For Zn5Ni4Ag (P4/mmm), the strain along [110] under uniaxial stress yielding a uniaxial stress of -0.6 GPa to within 0.2 GPa is sought. PBE calculations with SIESTA are used for this purpose. Only the settings -1.5, -0.75, +0.75 and +1.5 % were accessible to the calculations.

At -1.5 %, a value of -1.4 GPa is obtained. Because more stretching needs more tensile stress and the current value was too low, -0.75 % was chosen for the next run, giving -0.7 GPa. The target of -0.6 GPa is thus met within the tolerance, and no further runs were required.